Calculations with PBE in VASP 6.6.1 determine at which biaxial strain in the (100) plane the volume per atom of Si2C (C2/m) comes to 13.409 Å³ within 0.020 Å³. The available settings are limited to -2.4, -1.6, -0.8 and 0 %.

We start at -1.6 % and obtain 13.111 Å³.

We know that stretching a crystal usually gives it more volume. As the present value is too low, the search continues with 0 % and obtains 13.398 Å³. The result meets the target of 13.409 Å³ within the tolerance, so the search stops after two runs.